For GeSnN2 (Ima2), the biaxial strain in the (001) plane that gives a volume per atom of 13.34 Å³ within 0.02 Å³ is determined with PET-OMAD-S, using UPET. No settings other than -2.25, -1.5, -0.75 and 0 % can be used for runs.

The initial calculation is performed at 0 % and yields 13.81 Å³.

The value obtained so far is too high. Since stretching a crystal usually gives it more volume, -0.75 % was run next, and 13.65 Å³ was obtained.

The last two runs, joined by a straight line, point to about -2.20 %. The nearest setting that can be used is -2.25 %, where 13.35 Å³ is found.

The search is concluded after three runs. The setting -2.25 % gives 13.35 Å³, which meets the target of 13.34 Å³.